# Adjusting the biaxial strain in the (001) plane to set the mean nearest-neighbour distance of AlNi (CsCl type)

The aim was to find the biaxial strain in the (001) plane that brings the mean nearest-neighbour distance of AlNi (CsCl type) to 2.4825 Å, within a tolerance of 0.0006 Å, on the basis of PBEsol calculations carried out in SIESTA. Runs can be carried out only at -1.5, -0.75, 0, +0.75 and +1.5 %, with no intermediate settings.

A first calculation at 0 % gives a value of 2.4848 Å.
It is known that stretching a crystal usually moves its atoms apart. As the value reached so far is too high, the search moves to the side this points to, where −1.5 % gives 2.4811 Å.
From a straight line through the last two points, the target should lie at roughly −0.93 %. The run at −0.75 %, the nearest setting available, yields 2.4828 Å.
This value is within the tolerance, so the search ends after three runs.